**Ni3Pd2PtSi3 (Amm2) and biaxial strain in the (010) plane: a step-by-step search for a wanted volume per atom**

In this example we want to find the biaxial strain in the (010) plane at which the volume per atom of Ni3Pd2PtSi3 (Amm2) comes to 12.43 Å³, within 0.01 Å³. We answer this with calculations using PET-OMAD-S in UPET. Only -1.6, -0.8, 0, +0.8 and +1.6 % are available as settings for the runs, and any answer must be chosen from among them.

The first run is made at 0 % and gives a value of 12.35 Å³. Because the current value is too low, we need to push it the other way. Here a basic physical fact helps: stretching a crystal usually gives it more volume. Following it, we choose +1.6 % and obtain 12.51 Å³. The last two runs define a straight line that crosses the target at around +0.80 %. At +0.8 %, the closest setting to that, the result is 12.43 Å³. The result lies within the tolerance, which means the search is finished. Reaching 12.43 Å³ took three runs.